Calculations with MACE-MPA-0 in MACE 0.3.16 were made, one candidate at a time, to find which of 15 crystals that contain nitrogen had a maximum zone-centre phonon frequency without LO shift of 594.35 cm⁻¹ within 10.00 cm⁻¹.

The table below lists the known mean atomic mass of each candidate.

```
candidate   structure  mean atomic mass (u)
ZrHf2WN4         P3m1                 86.01
TaVN2            Pmm2                 64.98
Mo2AsN           Pmm2                 70.21
Al4InN5          R-3m                 29.28
YSc4InN6         P4mm                 38.97
Si2Ge3PbN8         Pm                 42.38
Sc6InN7          R-3m                 34.47
HfIn3N4         Pm-3m                 72.37
HfTa3Nb2N6       P3m1                 82.60
Ti2Nb2CN           Pm                 51.26
Ti2NbCN2         Imm2                 38.11
Co4Ni4CN       P4/mmm                 49.65
Hf3VCN3          I4mm                 80.06
Hf2Nb3C2N3       Imm2                 70.17
Ta3V3N4          P4mm                 75.17
```

The choice was guided by earlier results for crystals that contain nitrogen, in which a higher mean atomic mass mostly went with a lower maximum zone-centre phonon frequency without LO shift. The first candidate was Al4InN5, with a maximum zone-centre phonon frequency without LO shift of 754.45 cm⁻¹. Too high, so the search moved to a higher mean atomic mass, choosing TaVN2 at 64.98 u. It gave 498.90 cm⁻¹. A straight line through the last two results put the target at a mean atomic mass of about 51.65 u. Of the candidates left, Ti2Nb2CN came nearest, at 51.26 u, and gave 535.61 cm⁻¹. Drawing a straight line through the last two results gave a mean atomic mass of about 29.31 u. Sc6InN7, at 34.47 u, was closest among those left and gave 622.77 cm⁻¹. A linear estimate from the last two results pointed to a mean atomic mass of about 39.94 u. The nearest remaining candidate was YSc4InN6 (38.97 u), which gave 600.95 cm⁻¹. That result was within the tolerance, and the search among the crystals ended with this one.